### Finding a crystal with a given maximum zone-centre phonon frequency without LO shift among crystals that contain chromium

The question is which of 12 crystals that contain chromium has a maximum zone-centre phonon frequency without LO shift of 232.75 cm⁻¹, within 30.00 cm⁻¹. It is answered by calculating the maximum zone-centre phonon frequency without LO shift of the candidates one by one, with r2SCAN in the unnamed code.

The volume per atom of each candidate is known from earlier calculations and is listed in the following table.

```
candidate  structure  volume per atom (Å³)
Na3CrBr6       P-31c                 28.71
Na3CrI6        P-31c                 36.67
CrBO3           R-3c                  8.65
TaCr2       P6_3/mmc                 13.67
Na3CrF6        P-31c                 13.39
CrAg2O4         Cmcm                 13.81
CsLiCrO4       F-43m                 19.09
CrAgS2           R3m                 18.32
TiCrO3           R3c                 10.07
Cr2CdS4       spinel                 19.42
Na3CrCl6       P-31c                 24.10
NbCrN         P4/nmm                 11.10
```

For crystals that contain chromium, the volume per atom and the maximum zone-centre phonon frequency without LO shift have mostly moved in opposite directions in earlier results: a larger volume per atom went with a lower maximum zone-centre phonon frequency without LO shift. The next candidate is chosen on this basis. A value of 276.60 cm⁻¹ is obtained for Na3CrBr6, the first candidate. The value is too high. The next candidate is therefore Na3CrI6, whose volume per atom of 36.67 Å³ is larger, and 223.61 cm⁻¹ is found for it. This result lies within the tolerance, and the search among the crystals is stopped here after two runs.